## Mean nearest-neighbour distance across crystals that contain lithium: looking for a match to the target

Using PBEsol in VASP, the mean nearest-neighbour distance was calculated for one candidate at a time, to find which of 11 crystals that contain lithium reaches 2.62 Å, within 0.05 Å.

The table below gives the mean atomic mass of each candidate, which is known beforehand.

| candidate | mean atomic mass (u) |
|---|---|
| Li3Ni3AgO8 (R-3m) | 28.9 |
| Li3MgIn4 (P-4m2) | 63.1 |
| Li3Al2NiO6 (C2/m) | 19.1 |
| LiNiPO4 (Pnma) | 22.9 |
| LiLa3Ag4 (Im-3m) | 106.9 |
| Li5HfAs2N (P4/mmm) | 41.9 |
| LiCdPtSn (F-43m) | 108.3 |
| Li2ZnGeSe2S2 (Fmm2) | 46.7 |
| LiCuAsCl (Pmmn) | 45.2 |
| Li4MgCdO4 (C2/m) | 22.8 |
| RbLi3I4 (Pm-3m) | 76.7 |

Within crystals that contain lithium, the mean atomic mass and the mean nearest-neighbour distance have mostly risen together in earlier results: a higher mean atomic mass, a larger mean nearest-neighbour distance. That helps decide where to look. A first calculation for Li2ZnGeSe2S2 yields a mean nearest-neighbour distance of 2.32 Å. Below the target, so the search turns to a higher mean atomic mass. For RbLi3I4, with a mean atomic mass of 76.7 u, the result is 3.23 Å. A straight line through the last two results puts the target at a mean atomic mass of about 56.6 u. Of the crystals left, Li3MgIn4 comes nearest (63.1 u), and it gives 3.01 Å. After three runs, the search stops without a match. Going by the results so far and the rule that guided the search, the crystal we want should have a mean atomic mass between 46.7 u and 63.1 u, but none of the candidates not yet computed falls in that range. The closest result came from Li2ZnGeSe2S2, at 2.32 Å.